**Volume per atom among crystals of space group P4mm that contain sulfur**

Which of 12 crystals of space group P4mm that contain sulfur has a volume per atom of 17.4 Å³, within 0.5 Å³? Candidates are calculated one after another with PBE in VASP.

Known values of mean atomic mass for all candidates are listed below.

| candidate | mean atomic mass (u) |
|---|---|
| MgCd2SO2 | 52.2 |
| Ga2PdS2 | 62.0 |
| Hg3SI | 152.1 |
| CrSiS | 37.4 |
| BeS | 20.5 |
| Ga2Te2S | 85.3 |
| WS3 | 70.0 |
| CuAuS3 | 71.3 |
| BeTeS4 | 44.1 |
| Ga2SeS3 | 52.4 |
| Be3S5 | 23.4 |
| ScHfS3 | 63.9 |

Earlier results for crystals of space group P4mm that contain sulfur show that those with a higher mean atomic mass mostly have a larger volume per atom. This guides the choice among the candidates.

For BeTeS4, the first candidate, the calculation gives 25.6 Å³. Since the result exceeds the target, BeS follows, its mean atomic mass being lower at 20.5 u. The result is 17.5 Å³. This crystal matches the target of 17.4 Å³ and is the one that was looked for. The search ends after two runs.